Which of 10 single layers that contain selenium has an electron affinity of 4.33 eV, within 0.07 eV? To find out, the electron affinity was calculated for one candidate after another with PBE in GPAW 26.7.0. Prior to the calculations reported here, each structure was relaxed with rev-vdW-DF2.

The table below lists the band gap of each candidate, taken from earlier calculations.

```
candidate  band gap (eV)
PtSnP2Se6            1.0
ZrSe2                0.3
MnGeP2Se6            0.7
Ge2SeS               1.3
ZrSn2Se6             0.2
GaSe                 2.0
WSe2                 1.6
SnSe                 0.9
MoSe2                1.5
Sb4Te3Se3            0.7
```

The choice of candidates was guided by earlier results for single layers that contain selenium, in which a larger band gap is mostly accompanied by a smaller electron affinity.

The calculation for SnSe, the first candidate, gives 3.34 eV.

The value is below the target, so the next candidate has a smaller band gap. This is ZrSn2Se6 (0.2 eV), which gives 5.50 eV.

Since the result is too high, I moved to MnGeP2Se6, whose band gap is larger at 0.7 eV, and this gives 4.33 eV.

This lies close enough to the target of 4.33 eV, so the search ended with this crystal after three runs.